Which of 13 crystals that contain strontium has a maximum atomic spin moment of 6.55 μB, within 0.10 μB? To find out, I calculated the maximum atomic spin moment with PBE in VASP for one candidate after another. From earlier calculations I already have the mean nearest-neighbour distance of every candidate. They are listed here:

```
candidate,structure,mean nearest-neighbour distance (Å)
Sr2ZrMnO6,P4/mmm,2.1200
Sr2NbRuO6,I4/m,2.1318
Sr2CrO4,I4/mmm,2.1055
BaSrRuSnO6,I-4,2.1606
SrZrTiFeO6,F-43m,2.1368
Sr2CuTeO6,I4/m,2.1019
SrEuTeSe,R3m,3.1616
Sr2TaVO6,P4/mmm,2.1538
SrCaTiRuO6,Pmmm,2.1054
BaSrRu2O6,P4/mmm,2.1599
SrMnBiAs,I4/mmm,2.9173
SrCo2O3,Cmmm,1.9978
SrHfTi2O6,R32,2.0247
```

The choice of candidates follows earlier results for crystals that contain strontium: there, those whose mean nearest-neighbour distance is larger mostly have a maximum atomic spin moment that is larger as well.

First I calculated BaSrRu2O6 and got 1.28 μB. Since the result was too low, the next candidate needed a larger mean nearest-neighbour distance. I chose SrEuTeSe, with 3.1616 Å, and got 6.61 μB. The value is close enough to 6.55 μB, so this crystal is the one I wanted, found after two runs.